We look for the pressure at which NbWMoSi6 (Imm2) has a lattice parameter a of 3.2203 Å. A deviation of up to 0.0020 Å is accepted. Each run is an r2SCAN calculation with VASP 6.6.1. Runs are only possible at 0, 2, 4 and 8 GPa.

The first run, at 2 GPa, gives 3.2104 Å. The last result is too low. The relevant physics is that pressure usually shortens the lattice parameters. 0 GPa lies on the side this suggests. Its result is 3.2216 Å. This matches 3.2203 Å within the tolerance. No further runs are needed. If exactly 3.2203 Å is needed, interpolation points to about 0.23 GPa.